We search for the pressure that brings the minimum direct gap of Ge4Te3Se (Pm) to 0.442 eV within 0.020 eV, using HSE06 in VASP 6.6.1. We can run calculations only at 0, 2, 4 and 6 GPa.

The search begins at 0 GPa, which gives 0.659 eV.

The search opens at the extreme end of the range, and the result there is too high. That leaves settings on one side only. We run 4 GPa next and obtain 0.435 eV.

That meets the target of 0.442 eV within the tolerance, and the search stops.